Target: a density of states near the Fermi level of 0.26 states/eV per atom for TiSe3 (P2_1/m), within 0.01 states/eV per atom. Calculations with SCAN+rVV10 in VASP 6.6.1 search over share of Se replaced by Te. All crystal structures had first been relaxed with r2SCAN+D3(BJ). Runs can be made at 33.3, 50, 83.3 and 100 % and at no other settings.

Run one: 100 %, with 0.34 states/eV per atom. The first run used the extreme setting and gave a value that is too high, so only settings on one side remain. The next is 83.3 %, which gives 0.31 states/eV per atom.

The last two runs, joined by a straight line, point to about 55 %. 50 % is the closest available and gives 0.26 states/eV per atom. The result lies within tolerance, and the search is complete after three runs.